For Bi3Se4Br (C2/m), the volume per atom depends on the strain along [010] under uniaxial stress. Runs with PBEsol in VASP 6.6.1 find the strain along [010] under uniaxial stress that gives 27.868 Å³, within 0.020 Å³. The available settings are -1.6, -0.8, 0, +0.8 and +1.6 %. No other setting can be run.

The search starts at 0 %. The result is 28.040 Å³.
The value so far is too high. Since stretching a crystal usually gives it more volume, the next setting is -0.8 %. It gives 27.949 Å³.
From the last two runs, a straight line puts the target at about -1.51 %. At -1.6 %, the closest setting, the run gives 27.857 Å³.
This is close enough. The search stops.